Runs with EAM in LAMMPS determine at which strain along [001] under uniaxial stress the volume per atom of ZrTa2 (I4/mmm) equals 19.238 Å³, within 0.010 Å³. Only the settings -3, -1.5, 0, +1.5 and +3 % are available for runs.

We start at 0 % and obtain 19.391 Å³. The current result is too high, and stretching a crystal usually gives it more volume. The next run therefore uses -3 % and yields 19.233 Å³. After two runs, the setting -3 % gives 19.233 Å³ and so meets the target.